At which pressure does the lattice parameter c of Co3RuSi8 (R-3m) come to 38.2595 Å, within 0.0300 Å? The following runs with PET-OMAD-S in UPET settle this. The workflow can run calculations only at 0, 2.5, 5 and 7.5 GPa.

At 0 GPa, the first calculation gives 38.4630 Å. The next run uses 2.5 GPa. It was chosen because the value so far is too high and because pressure usually shortens the lattice parameters. The result is 38.3098 Å.

We moved in the right direction but are not there yet. Going further, to 5 GPa, gives 38.1709 Å. Since 2.5 GPa and 5 GPa are neighbours and their results enclose 38.2595 Å without either being within the tolerance, no available setting satisfies the criterion. The closest result, 38.3098 Å, comes from 2.5 GPa. A straight line drawn between the two results meets the target at about 3.4 GPa.